### Finding the share of Nb replaced by V that gives Nb6CoRh (Pm-3) a wanted volume per atom

We want to find the share of Nb replaced by V at which Nb6CoRh (Pm-3) attains a volume per atom of 16.910 Å³, to within 0.200 Å³. This is done with a series of calculations using PET-OMat-S in UPET. A run is possible at each of 0, 16.7, 50, 83.3 and 100 %, and these are the only settings we can use.

The first run, at 100 %, gives 13.112 Å³. With the first setting at the end of the range giving a value that is too low, there is only one direction left in which to look. The search therefore continues with 83.3 %, which yields 13.789 Å³. Drawing a straight line through the two latest results, we expect the target near 6 %. We therefore run at 0 %, the closest setting available, and obtain 16.932 Å³. This lies within the tolerance of the target, so the search ends here.